To find which of 14 crystals of three elements has a density of 11.6 g/cm³ within 0.3 g/cm³, I calculated the candidates one by one with LDA in VASP 6.6.1.

For all candidates, the mean atomic mass is known beforehand. The values are listed below.

```
candidate         mean atomic mass (u)
In4AsP3 (Pmm2)                    78.4
In2Ag5Au (C222)                  120.7
Si5GeC4 (R3m)                     26.1
Mg4HgO5 (Immm)                    37.8
TiIrSi2 (P4/mmm)                  74.1
TaVN (P3m1)                       82.0
LiAlSe2 (R-3m)                    48.0
Si2GeSn (Pmma)                    61.9
Mn2P2O7 (C2/m)                    25.8
LiPSe2 (Cm)                       49.0
TiNiSi2 (P4/mmm)                  40.7
HfSi3O8 (C2/m)                    32.6
CdSiSb2 (P3m1)                    96.0
GaSbP2 (P3m1)                     63.4
```

Earlier results for crystals of three elements show that those with a higher mean atomic mass mostly have a higher density. I used this to guide the choice of the next candidate.

The first candidate is In4AsP3, whose density comes out as 5.1 g/cm³. To raise the result, I turned to In2Ag5Au, which has a higher mean atomic mass of 120.7 u. Its result is 11.7 g/cm³. This crystal is therefore the one I was looking for.